Finding the biaxial strain in the (001) plane that gives TaWCN (Pmm2) the right in-plane stress

The aim here is to find the biaxial strain in the (001) plane at which the in-plane stress of TaWCN (Pmm2) reaches -15.105 GPa, within 2.000 GPa. Calculations with PBEsol in VASP provide the answer. Runs are available at -2, -1, +1 and +2 % and at no other settings.

To begin with, a run at -1 % gives -9.023 GPa. It is known that more stretching needs more tensile stress. Since the value found so far is too high, the search shifts accordingly to -2 %, where the result is -18.671 GPa. Settings -2 % and -1 % sit next to each other in the available range, and the target of -15.105 GPa falls between their results. Neither is close enough to count, however. The best that can be offered is -2 %, which gives -18.671 GPa, together with a linear estimate of about -1.6 % for where the target would be reached.